Finding the biaxial strain in the (100) plane that gives MoO3 (Pnma) a target minimum direct gap

We look for the biaxial strain in the (100) plane that brings the minimum direct gap of MoO3 (Pnma) to 2.821 eV, with a tolerance of 0.010 eV. Each run uses vdW-DF-C09 in SIESTA. Before these calculations, another method, r2SCAN+rVV10, relaxed the structures. You can run the calculation only at -0.8, 0, +0.8 and +1.6 %.

Run one uses 0 % and returns 2.728 eV. That is too low, and one run does not show which way to go, so the second run uses +1.6 %. It gives 2.849 eV. You now know the target lies between 0 % and +1.6 %. A run at +0.8 % gives 2.801 eV. None of the available settings works. The results for +0.8 % and +1.6 % enclose the target of 2.821 eV, and both lie outside the tolerance. Of the two, +0.8 % comes closest with 2.801 eV. A linear estimate places the target at about +1.13 %.

All runs from the steps above appear in the next table, in the order in which they were made.

```
strain (%)  minimum direct gap (eV)
0                             2.728
1.6                           2.849
0.8                           2.801
```